I wanted the strain along [0001] under uniaxial stress at which TaNbCN (R-3m) has a density of 11.370 g/cm³, to within 0.009 g/cm³. To find it, I ran PBEsol in VASP. I have 0, +1.2, +2.4 and +3.6 % to choose from when setting up runs, and nothing in between.

First run: 0 %, result 11.491 g/cm³. The result so far is too high. Since stretching a crystal usually lowers its density, I moved to +1.2 %, which gives 11.431 g/cm³. A straight line through the last two runs reaches the target at about +2.4 %. The nearest setting available is +2.4 %, which gives 11.371 g/cm³. That is close enough to 11.370 g/cm³, so I ended the search here.